The task is to identify which of 13 crystals of space group R3m has a shear modulus of 16.5 GPa within 0.8 GPa. Candidates are calculated one after another with Stillinger-Weber, using LAMMPS.

The volume per atom of each candidate, known from earlier calculations, is listed in the following table.

| candidate | volume per atom (Å³) |
|---|---|
| Cd8Te3Se4S | 29.553 |
| Cd4HgTe5 | 33.924 |
| Zn7Se2S5 | 20.666 |
| Hg2TeS | 29.016 |
| Cd5Hg2TeS6 | 26.067 |
| Cd4HgS5 | 24.894 |
| Cd4HgSe5 | 27.776 |
| ZnCd3TeSe3 | 27.871 |
| Zn3Cd2Te5 | 30.482 |
| HgCdTe2 | 33.840 |
| Zn2Cd3SeS4 | 23.218 |
| Zn2Hg2TeSe2S | 25.793 |
| Zn5Hg2SeS6 | 21.588 |

In earlier results for crystals of space group R3m, the volume per atom and the shear modulus mostly change in opposite directions. This relation, limited to crystals of space group R3m, served as a guide in the search.

The search is started with Zn5Hg2SeS6, which gives 26.0 GPa. A crystal with a larger volume per atom is required because the result lies above the target. Cd4HgSe5, with a volume per atom of 27.776 Å³, is calculated next and gives 28.4 GPa. The result for Cd4HgSe5 departs from the target despite the rule of thumb. Since the volume per atom is evidently not all that matters, the search is continued with the remaining candidates. With the result above the target, HgCdTe2 is selected next for its larger volume per atom of 33.840 Å³. This yields 17.1 GPa. This crystal is thus the one sought, and no further candidates were calculated. In total, three runs were made.